This experiment searches 10 crystals of three elements for a minimum direct gap of 4.533 eV, allowing 0.100 eV either way. Each candidate is calculated separately with r2SCAN+SOC, using the unnamed code. For each candidate, the table lists the volume per atom obtained in earlier calculations.

| candidate | volume per atom (Å³) |
|---|---|
| ZrSF2 (P4/mmm) | 21.3 |
| Mg6Te5Se (C2/m) | 25.4 |
| GaCuO2 (R-3m) | 10.9 |
| ZnWN2 (P6_3/mmc) | 9.8 |
| ScBN2 (R3m) | 10.0 |
| Si2SnO6 (C222) | 16.1 |
| Li7NbO6 (R3) | 9.1 |
| HfPbO3 (cubic perovskite) | 14.1 |
| Sc3Ga5N8 (P3m1) | 12.5 |
| Li7BiO6 (R3) | 9.8 |

Among crystals of three elements, a larger volume per atom has mostly gone together with a smaller minimum direct gap in earlier results. The search uses this as a guide.

The first candidate is GaCuO2, with a minimum direct gap of 2.140 eV. Because the last result falls short of the target, Li7NbO6 is taken next for its smaller volume per atom of 9.1 Å³. Its result is 4.487 eV. The result matches the target of 4.533 eV within the tolerance, and this crystal is the one sought. The search ends after two runs.